This search covers 12 crystals that contain rhodium. The target Young's modulus is 87.24 GPa, with a tolerance of 4.00 GPa. One candidate at a time is calculated with r2SCAN, using GPAW 26.7.0. Earlier calculations give the mean nearest-neighbour distance of each candidate. The table lists them.

```
candidate     structure  mean nearest-neighbour distance (Å)
Rh2Sb      antifluorite                                2.604
Rh2As      antifluorite                                2.476
BaRh2       cubic Laves                                2.960
LiSc2Rh         Heusler                                2.839
LiGa2Rh         Heusler                                2.605
LiLuRhSb          F-43m                                2.835
Rh2Bi      antifluorite                                2.677
LiZn2Rh         Heusler                                2.588
LiScRhSb          F-43m                                2.781
Rh3Pb2Te2          R-3m                                2.698
MgRh          CsCl type                                2.685
AlRh          CsCl type                                2.589
```

We use a rule from earlier results for crystals that contain rhodium. In these crystals, the Young's modulus mostly falls as the mean nearest-neighbour distance rises. So a larger mean nearest-neighbour distance points to a lower Young's modulus. LiGa2Rh is the first candidate. It gives a Young's modulus of 112.88 GPa. The value is too high. We therefore choose a crystal with a larger mean nearest-neighbour distance. That crystal is Rh2Bi, with 2.677 Å. It gives 100.22 GPa. The last two results define a straight line. That line reaches the target at a mean nearest-neighbour distance of about 2.751 Å. Of the candidates left, LiScRhSb is nearest (2.781 Å). It yields 150.17 GPa. With LiScRhSb, the value moved the wrong way. The rule of thumb does not hold here. The mean nearest-neighbour distance alone does not decide the result. We continue. Since the result is too high, the next candidate has a larger mean nearest-neighbour distance. It is BaRh2, whose mean nearest-neighbour distance is 2.960 Å. The calculation gives 85.62 GPa. This value is close enough to 87.24 GPa. The search is complete after four runs.